For V2CoNiSi2 (P-4m2), the aim is a strain normal to the plane of −0.50 % within 0.09 %, reached by varying the biaxial strain in the (001) plane. The runs use PBEsol in VASP. Calculations are available only at the settings -1, -0.5, +0.5 and +1 %.

The first run, at −1 %, gives 0.93 %.

Physical reasoning fixes the next step. The present value is too high, and a crystal that is stretched in a plane usually gets thinner across it, so the search continues with −0.5 %, giving 0.45 %.

By a linear estimate through the last two points, the target lies at about +0.49 %. The next run therefore uses +0.5 % and gives −0.44 %.

This value lies within the tolerance of the target, so the search stops here.